Using VASP 6.6.1 with PBEsol, we determine the strain along [0001] under uniaxial stress at which the mean nearest-neighbour distance of Ga2InN3 (R3) comes to 1.9812 Å, allowing a tolerance of 0.0005 Å. Runs are limited to -0.8, 0, +0.8 and +1.6 %, and no intermediate settings are available.

The first run, at 0 %, gives 1.9751 Å. Physically, stretching a crystal usually moves its atoms apart. As the value so far is too low, the next run was made with +0.8 %, which yields 1.9780 Å. A linear estimate from the last two results places the target near +1.68 %. We therefore run at +1.6 %, the closest available setting, and obtain 1.9810 Å. This agrees with the target of 1.9812 Å within the tolerance, and the search ends after three runs.